To find the biaxial strain in the (0001) plane that gives Hf2NbMoN4 (P3m1) a strain normal to the plane of -1.1 % (within 0.1 %), I ran a series of PET-OMat-S calculations in UPET 0.3.1. Of all the settings one might want, only -1.6, -0.8, +0.8 and +1.6 % can actually be computed.

At -1.6 % the result is 1.2 %. The value so far is too high. Since a crystal that is stretched in a plane usually gets thinner across it, the next setting to try is +0.8 %, which gives -0.6 %. A linear estimate based on the last two runs suggests +1.47 %. The closest setting is +1.6 %, and the calculation there gives -1.1 %. That counts as a match for the target, and the search is finished after three runs.